## Screening films with (010) faces by ionisation energy

To find a crystal with an ionisation energy of 7.2 eV, within 0.1 eV, among 13 films with (010) faces, we calculate the ionisation energy of the candidates one by one, with PBE in GPAW 26.7.0.

Before choosing, we list the band gap of each candidate, which earlier calculations have already provided.

<table>
<tr><th>candidate</th><th>crystal structure</th><th>film</th><th>band gap (eV)</th></tr>
<tr><td>GaCuTeSe(010)</td><td>Cc</td><td>12.5 Å</td><td>0.78</td></tr>
<tr><td>Al2SbP(010)</td><td>Cm</td><td>4.1 Å</td><td>1.75</td></tr>
<tr><td>YAl3N4(010)</td><td>Cm</td><td>4.9 Å</td><td>1.52</td></tr>
<tr><td>Zn4SeS3(010)</td><td>Cm</td><td>5.9 Å</td><td>2.28</td></tr>
<tr><td>Al3GaAs3P(010)</td><td>Cm</td><td>4.0 Å</td><td>1.97</td></tr>
<tr><td>Al4SbAsP2(010)</td><td>Cm</td><td>6.1 Å</td><td>0.21</td></tr>
<tr><td>Zn2BeTeS2(010)</td><td>Imm2</td><td>5.9 Å</td><td>0.91</td></tr>
<tr><td>SnPbTeS(010)</td><td>Cm</td><td>4.4 Å</td><td>1.27</td></tr>
<tr><td>Sc2AlIn2N5(010)</td><td>Imm2</td><td>4.6 Å</td><td>0.89</td></tr>
<tr><td>AlAgTeSe(010)</td><td>Cc</td><td>13.2 Å</td><td>1.47</td></tr>
<tr><td>HfO2(010)</td><td>Pca2_1</td><td>5.0 Å</td><td>3.49</td></tr>
<tr><td>YTaO4(010)</td><td>P2/c</td><td>16.6 Å</td><td>4.07</td></tr>
<tr><td>CsRbLu2Se4(010)</td><td>C2/m</td><td>6.3 Å</td><td>1.46</td></tr>
</table>

For films with (010) faces, earlier results suggest that where the band gap is larger, the ionisation energy is mostly higher as well. That points us toward the next candidate.

Our first choice is AlAgTeSe(010). The result is 5.4 eV.

The result falls short of the target. Next comes HfO2(010), with a larger band gap of 3.49 eV, and it gives 7.2 eV.

The search is complete after two runs, since this crystal meets the requirement.